## Which of the films with (100) faces reaches a given ionisation energy

The runs below search 9 films with (100) faces for one whose ionisation energy is 5.057 eV, allowing 0.200 eV either way. Each run covers one candidate and uses HSE06 in VASP 6.6.1. The crystal structures had been relaxed with PBEsol before these calculations were made.

For each candidate, the band gap is already known from previous calculations. These values are listed below.

| candidate | crystal structure | film | band gap (eV) |
|---|---|---|---|
| Ga5Sb3AsN(100) | – | 8 Å, N at the surface | 1.382 |
| Ba5P4(100) | Pnma | 8.3 Å | 0.992 |
| Ba6Sr5Pb4S15(100) | – | 11 Å, Pb at the surface | 1.634 |
| ZrGeO4(100) | I-4m2 | 5.7 Å | 4.313 |
| CsHF2(100) | – | 9 Å, F at the surface | 8.106 |
| SnO2(100) | rutile | 11.9 Å | 2.949 |
| HfTiO4(100) | Pmma | 3.9 Å | 4.396 |
| Al4GaAs5(100) | I-4 | 9.0 Å | 1.070 |
| AgIO4(100) | I-42m | 10.4 Å | 1.772 |

The choice of candidates is guided by earlier results for films with (100) faces. In these, a larger band gap has mostly come with a higher ionisation energy.

The first candidate is ZrGeO4(100), and its ionisation energy comes out as 7.503 eV.

Too high, so the next choice is AgIO4(100), whose band gap is smaller (1.772 eV). The result is 7.804 eV.

AgIO4(100) did not follow the rule of thumb: its result lies further from the target. The band gap is therefore not all that matters. The search goes on. To bring the result down, the search picks a crystal with a smaller band gap: Ba5P4(100) (0.992 eV). It gives 2.362 eV.

A linear estimate from the last two results places the target near a band gap of 1.378 eV. The closest remaining candidate is Ga5Sb3AsN(100), at 1.382 eV. It gives 5.110 eV.

This crystal meets the target of 5.057 eV, which ends the search.